Which biaxial strain in the (100) plane gives HfPtS4 (P2/m) the wanted density

The question was at which biaxial strain in the (100) plane the density of HfPtS4 (P2/m) reached 6.92 g/cm³, within 0.01 g/cm³. We answered it with PBE+D3(BJ) calculations in VASP 6.6.1. The available settings were -0.75, 0, +0.75 and +1.5 %. No others could be used.

The first run was at 0 %. It gave 7.04 g/cm³. So far the result was too high. It is known that stretching a crystal usually lowers its density. That pointed to +0.75 % as the next setting. The run gave 6.98 g/cm³. From the last two runs, a straight line gave about +1.50 %. We took +1.5 %, the closest available. It gave 6.92 g/cm³. The result was close enough to the target of 6.92 g/cm³. The search ended after three runs.